Picking one of the crystals of space group F-43m that contain oxygen by its transverse speed of sound

The task is to find, among 10 crystals of space group F-43m that contain oxygen, a crystal whose transverse speed of sound is 2.91 km/s to within 0.07 km/s. Each candidate is calculated in turn with PET-OMat-S, using UPET 0.3.1. Below you find the mean atomic mass of each candidate, taken as known before the search starts.

```
candidate  mean atomic mass (u)
MgSc4NiO8                  27.9
MgTi4NiO8                  28.7
MgTi4CoO8                  28.8
BeWO4                      42.8
GeSnO4                     42.6
MgAl4CoO8                  22.8
AlGaRu4O8                  44.9
BeMoO4                     28.2
MgCo4NiO8                  31.9
BaSrVSbO6                  49.4
```

For crystals of space group F-43m that contain oxygen, earlier results suggest that a higher mean atomic mass mostly goes with a lower transverse speed of sound. This trend helps us decide which candidate to try next.

We begin the search with MgAl4CoO8, obtaining a transverse speed of sound of 4.95 km/s.

Too high. A crystal with a higher mean atomic mass should bring us closer, so we try BeWO4 with 42.8 u, which gives 2.90 km/s.

This is the crystal we wanted, found after two runs.